The question here concerns Ta2Nb2CN3 (Cm): what strain along [100] under uniaxial stress brings its mean nearest-neighbour distance to 2.156 Å, give or take 0.001 Å? Calculations with PET-MAD-S 1.6, carried out in UPET 0.3.1, provide the answer. In answering it, we can draw only on calculations at -1.5, 0, +1.5 and +3 %, the settings at which runs are possible.

The search opens with a run at 0 %, and the result is 2.149 Å. The result up to this point is too low. It is known that stretching a crystal usually moves its atoms apart, so the setting has to be shifted accordingly, and with +1.5 % the calculation gives 2.152 Å. A linear estimate from the last two runs places the target at roughly +3.5 %, so the next run is at the nearest available setting, +3 %. It gives 2.156 Å. With this result inside the tolerance, the search stops, having taken three runs in total.